We determine the shear strain between [1-100] and [11-20] at which the mean nearest-neighbour distance of CoPtO2 (R-3m) reaches 1.9148 Å within 0.0005 Å, using r2SCAN+SOC calculations in the unnamed code. Within this study, simulations are restricted to 0, +1.5, +3 and +4.5 %.

At 0 %, the initial calculation yields 1.9214 Å. An initial calculation at the limit of the range gave a value above the target. Only settings in one direction are therefore left, and +1.5 % follows with 1.9182 Å. Following a straight line through the latest pair of runs points to roughly +3.1 %. The calculation at +3 % returns 1.9151 Å. Agreement with the target of 1.9148 Å is within the tolerance, which concludes the search after three runs.